The degree of spin polarisation near the Fermi level of 11 crystals that contain tellurium is to be calculated with PBE in GPAW, one candidate at a time, until one meets 55.4 % within 2.0 %. Before these calculations, the structures had been relaxed with rev-vdW-DF2. For each candidate, the mean atomic mass is already available, as shown in the following table.

| candidate | structure | mean atomic mass (u) |
|---|---|---|
| Cr2TeSe | P4mm | 77.64 |
| VTeSe | P-6m2 | 85.84 |
| VWTe3Se | P3m1 | 116.09 |
| NbFeTe4 | P2/m | 109.86 |
| Cr2TeBr2O | Pmm2 | 67.90 |
| VWTe2S2 | P-6m2 | 92.35 |
| NbFeTe2Se2 | P2/m | 93.65 |
| FeCuTeO | P4/nmm | 65.75 |
| VWTe2Se2 | P-6m2 | 107.99 |
| TaFeTe4 | P2/m | 124.53 |
| Cr2TeI2O | Pmm2 | 83.57 |

Since earlier results for crystals that contain tellurium show a higher mean atomic mass mostly accompanying a lower degree of spin polarisation near the Fermi level, the search among them relied on this tendency.

Starting with VTeSe, the calculated degree of spin polarisation near the Fermi level is 27.2 %. The result is below the target, so FeCuTeO, with a lower mean atomic mass of 65.75 u, is calculated next and gives 56.3 %. Its value matches the target of 55.4 % within the tolerance, so this crystal is the one the search was looking for.